The aim is to identify which of 17 crystals of space group I4mm has a transverse speed of sound of 3.59 km/s, within 0.10 km/s. The transverse speed of sound is calculated for one candidate at a time with PET-OMAD-S in UPET.

Earlier calculations provide the mean nearest-neighbour distance for every candidate, as shown below.

| candidate | mean nearest-neighbour distance (Å) |
|---|---|
| ZrIrSi3 | 2.4284 |
| K4Mg4Sb3P | 3.0011 |
| K4Li4Se3S | 2.7869 |
| Hf2NbCN2 | 2.2153 |
| SrCuGe3 | 2.6111 |
| Hf2NbC2N | 2.2432 |
| CaIrSi3 | 2.4925 |
| PdPt3SiGe3 | 2.4965 |
| K4Mg4SbP3 | 2.9091 |
| ZrTiVN3 | 2.0519 |
| SrAuGe3 | 2.7218 |
| GaMoAs | 2.6480 |
| Ti2VCN2 | 2.0515 |
| BaGa3Pt | 2.6981 |
| SrAgGe3 | 2.7408 |
| Zr2NbCN2 | 2.2262 |
| Hf2TiNb2N5 | 2.1608 |

In earlier results for crystals of space group I4mm, the mean nearest-neighbour distance and the transverse speed of sound mostly move in opposite directions: a larger mean nearest-neighbour distance goes with a lower transverse speed of sound. This trend is used in selecting the next candidate.

ZrIrSi3 was calculated first and yielded 2.33 km/s.

As the last result is too low, ZrTiVN3, with a smaller mean nearest-neighbour distance (2.0519 Å), was calculated next and gave 4.60 km/s.

A linear estimate from the last two points places the target near a mean nearest-neighbour distance of 2.2194 Å. The closest remaining candidate is Hf2NbCN2, at 2.2153 Å, which yielded 3.63 km/s.

The result lies within the tolerance, and the crystal is taken as the one that was looked for.